For Ti2Ag (I4/mmm), we seek the biaxial strain in the (001) plane at which the Fermi velocity comes to 3.62 ×10⁵ m/s within 0.03 ×10⁵ m/s, using PBE calculations in SIESTA 5.4.2. Calculations are available only at -1.5, 0, +1.5 and +3 %, so the answer must be chosen from these settings.

In the first run, at +3 %, the value obtained is 3.79 ×10⁵ m/s. The opening run, at the outermost setting, returned a value that is too high. The remaining candidates all lie on one side of it, so 0 % follows, with a result of 3.33 ×10⁵ m/s.

A straight line through the two latest results gives about +1.9 % for the target. The nearest available setting, +1.5 %, yields 3.63 ×10⁵ m/s. This meets the target of 3.62 ×10⁵ m/s within the tolerance, and no further runs are needed.